Which of 10 crystals that contain cadmium has an effective electron mass of 0.175 mₑ, within 0.007 mₑ? The effective electron mass is calculated with mBJ in VASP, one candidate at a time. The geometry of each crystal was taken from a previous relaxation with PBE.

For each candidate the band gap is already known from earlier calculations:

| candidate | structure | band gap (eV) |
|---|---|---|
| Zn3Cd4Te7 | Imm2 | 1.794 |
| Mg5Cd3Se3S5 | Cm | 3.084 |
| ZnCd3Te4 | P-43m | 1.800 |
| ZnCd3Se4 | P-43m | 2.001 |
| MgZn2Cd2S5 | R3m | 3.017 |
| Cd5HgTeSe2S3 | Pm | 1.232 |
| ZnCdGeO4 | Pmma | 2.301 |
| RbCd2AsS | I-4m2 | 0.844 |
| Cd4Hg2Se5S | P3m1 | 0.920 |
| MgZn2CdSn2O8 | Pm | 2.656 |

In crystals that contain cadmium, as earlier results show, the effective electron mass is mostly larger where the band gap is larger. This points to which candidate to take.

For the first candidate, Cd4Hg2Se5S, the calculation gives 0.133 mₑ. Since the value is too low, we choose Zn3Cd4Te7, whose band gap is larger, at 1.794 eV. Its result is 0.148 mₑ. The value falls short of the target, which points to a crystal with a larger band gap. ZnCd3Se4 has 2.001 eV, and its calculation gives 0.174 mₑ. This is the crystal we were looking for, so the search ends here.